Aim: find the share of O replaced by Te at which Li2O (antifluorite) has a density of 3.189 g/cm³ (tolerance 0.100 g/cm³). Method: PBEsol, run in Quantum ESPRESSO. The available settings are 0, 25, 75 and 100 %. No runs are possible between or beyond them.

First run at 0 %: 2.072 g/cm³. A value below the target at the end of the range leaves only one direction open. The run with 75 % comes next and gives 3.473 g/cm³. Since 0 % and 75 % bracket the target, tried 25 %, which lies between them. It gives 2.802 g/cm³. Neither 25 % nor 75 % is within tolerance, though the target (3.189 g/cm³) lies between their results and the two are neighbouring settings. The closer of the two is 75 %, with 3.473 g/cm³. By straight-line interpolation the target would be reached near 54 %.